Worked exercise: finding the biaxial strain in the (0001) plane that gives GaIn6As7 (R3m) a chosen volume per atom

The task is to find the biaxial strain in the (0001) plane that brings the volume per atom of GaIn6As7 (R3m) to 28.01 Å³, within 0.03 Å³. Each run is a calculation with PET-MAD-S 1.6 in UPET 0.3.1. Only the settings -0.5, 0, +0.5 and +1 % are available for the calculations.

A first calculation at 0 % yields 27.63 Å³. We have a value that is too low. It is known that stretching a crystal usually gives it more volume. That points the search toward +0.5 %. With +0.5 % we obtain 27.80 Å³. We draw a straight line through the last two results. It meets the target near +1.12 %. We run at +1 %, the closest setting, and get 27.99 Å³. The result at +1 %, 27.99 Å³, is close enough to 28.01 Å³. We stop after three runs.